We look for the biaxial strain in the (001) plane at which the volume per atom of Zn4SiSn3P8 (C2) reaches 21.255 Å³ within 0.060 Å³, and answer this with r2SCAN calculations in VASP. Only the settings -1.2, 0, +1.2 and +2.4 % are open to calculation.

A first calculation at 0 % gives 21.614 Å³. The value so far is too high. Since stretching a crystal usually gives it more volume, the next run moves to -1.2 %, which gives 21.253 Å³. The value falls within the tolerance, and the search concludes here. For exactly 21.255 Å³, interpolation between the runs suggests about -1.19 %.